# Which strain along [001] under uniaxial stress sets the volume per atom of InCuSn2P4 (I-4) to a given value

For InCuSn2P4 (I-4), I searched for the strain along [001] under uniaxial stress that gives a volume per atom of 24.31 Å³ within 0.02 Å³, using PBE in CP2K 2026.2. Only -1.2, 0, +1.2 and +2.4 % can be run, and nothing in between.

A first run at 0 % yields 24.41 Å³. The value so far is too high. Since stretching a crystal usually gives it more volume, the next setting to try is -1.2 %, which gives 24.31 Å³. That is within the tolerance of the target, so the search stops here after two runs.